The question was at which biaxial strain in the (001) plane the mean nearest-neighbour distance of GaSb (zinc blende) reached 2.661 Å, within 0.002 Å. We answered it with PBE+D3 calculations in VASP 6.6.1. Runs were possible only at -2.4, -1.2, 0, +1.2 and +2.4 %.

First we tried 0 %. That gave 2.671 Å. Stretching a crystal usually moves its atoms apart. The value so far was too high, so this fixed the side to search. We ran −1.2 % and obtained 2.660 Å. That met the tolerance. The search was over after two runs.